Which of 8 crystals that contain lead has a maximum zone-centre phonon frequency without LO shift of 707.9 cm⁻¹, within 30.0 cm⁻¹? We calculate the maximum zone-centre phonon frequency without LO shift for one candidate at a time, using PBEsol in VASP. Earlier calculations give the volume per atom for each candidate. They are listed in the table below.

| candidate | structure | volume per atom (Å³) |
|---|---|---|
| BaZr2PbO6 | P4mm | 14.49 |
| Cd3PbTe4 | Amm2 | 37.10 |
| MgPb | Pmma | 25.21 |
| MoSnPbO6 | P312 | 14.31 |
| CaWPb2O6 | Fm-3m | 14.15 |
| ZnPbSe2 | P-4m2 | 29.55 |
| Si3PbC4 | P3m1 | 12.07 |
| Si3Pb | P-4m2 | 24.14 |

Earlier results for crystals that contain lead show a trend. Those with a larger volume per atom mostly have a lower maximum zone-centre phonon frequency without LO shift. I used this to choose the next candidate.

The first candidate is CaWPb2O6. Its maximum zone-centre phonon frequency without LO shift comes out as 863.4 cm⁻¹. Since the result is too high, we look for a larger volume per atom. BaZr2PbO6 has 14.49 Å³. Its result is 732.0 cm⁻¹. This is within the tolerance of the target. So this is the crystal we were looking for.